Here we search 11 crystals that contain vanadium for an effective hole mass of 3.754 mₑ, allowing 0.100 mₑ either way. Every calculation is a PBE run in CP2K, made for one candidate before moving on. From earlier calculations, the band gap of each candidate is already known, as listed below.

```
candidate	band gap (eV)
K6NbVSe8 (R3)	1.3
TaVO4 (R-3m)	0.7
VGaC2 (R3m)	0.5
V2Cd2O7 (C2/m)	2.4
LuVO4 (I4_1/amd)	2.9
Li2NbVO6 (R-3)	1.3
V2ZnCdO7 (C2/m)	2.2
LuYV2O8 (I-4)	2.6
Sc3V3N8 (P-6)	0.6
NbVO5 (Pmn2_1)	1.7
K4NbVAg2S8 (F222)	1.4
```

Among crystals that contain vanadium, a larger band gap has mostly gone with a larger effective hole mass in earlier results, and this guides which candidate to try.

The first candidate is VGaC2, whose effective hole mass comes out at 0.943 mₑ. The result is below the target. The next candidate should have a larger band gap, and V2Cd2O7, at 2.4 eV, gives 2.074 mₑ. That is too low, so we turn to a crystal with a larger band gap: LuVO4, whose band gap is 2.9 eV. It gives 5.301 mₑ. The straight line through the last pair of results reaches the target at a band gap of about 2.7 eV. We therefore take LuYV2O8, whose band gap is 2.6 eV, and find 2.147 mₑ. The search closes without a result. Both the rule used to choose candidates and the values computed so far point to a band gap in the interval from 2.6 eV to 2.9 eV, and no candidate left untested lies in it. Of the crystals examined, LuVO4 came closest, at 5.301 mₑ.